### Matching a wanted band gap within crystals of four elements

The aim here is to find, among 10 crystals of four elements, one with a band gap of 4.7 eV to within 0.2 eV. Each candidate gets its own LAK calculation in VASP 6.6.1, one after the other. For the geometry, we relied on structures relaxed earlier with r2SCAN. Below is the mean atomic mass for every candidate, known before the search starts.

```
candidate          mean atomic mass (u)
Ba2TiSnO6 (Fm-3m)                    54
NbMoCN (P3m1)                        54
HfSi2GeO8 (P2)                       36
Y4AlGaN6 (Cm)                        45
ZnGaInTe4 (I-4)                     109
ZrHfTi2Si4 (Pm)                      60
NaAuC2N2 (R-3)                       45
HfSi2GeO8 (P1)                       36
AlGaInP3 (P3m1)                      51
Si5Ge3PbC3 (Cm)                      50
```

For crystals of four elements, past results suggest that a smaller band gap usually comes with a higher mean atomic mass. We pick candidates with that in mind.

First up is NbMoCN, with a band gap of 0.0 eV. That is too low, so we moved to a crystal with a lower mean atomic mass: HfSi2GeO8 (P2), at 36 u. It gives 4.7 eV. That matches the target of 4.7 eV, so this crystal is our answer and the search is done.